**Which of the crystals that contain nitrogen has the wanted band gap?**

Here the question was which of 10 crystals that contain nitrogen reaches a band gap of 2.306 eV, to within 0.090 eV. The candidates were done one after another with LDA in VASP.

Previous calculations provide the mean nearest-neighbour distance of all candidates, as follows:

```
candidate   structure  mean nearest-neighbour distance (Å)
HfTi2CN2       I4/mmm                                2.095
ZrCr2MoN4        P3m1                                2.070
Zr3InN4         Pm-3m                                2.285
YScGa2N4         P4mm                                2.016
ScAl2GaN4          Pm                                1.905
Ti4MoN5         P-6m2                                2.102
B6As2PN3         P31m                                1.699
Hf2TiNb3N6       P3m1                                2.171
Mg3ZnC4N8        R-3m                                1.458
HfSi2N4           R3m                                1.859
```

Among crystals that contain nitrogen, a larger mean nearest-neighbour distance has mostly gone with a smaller band gap in earlier results. I used that to guide the choice. I started with Ti4MoN5, which gives 0.000 eV. The value is too low. Going to a smaller mean nearest-neighbour distance leads to B6As2PN3 at 1.699 Å, which gives 0.194 eV. Since the value falls short, the next candidate is Mg3ZnC4N8, whose mean nearest-neighbour distance of 1.458 Å is smaller. The result is 2.323 eV. This crystal is the answer, since its result is within the tolerance of the target.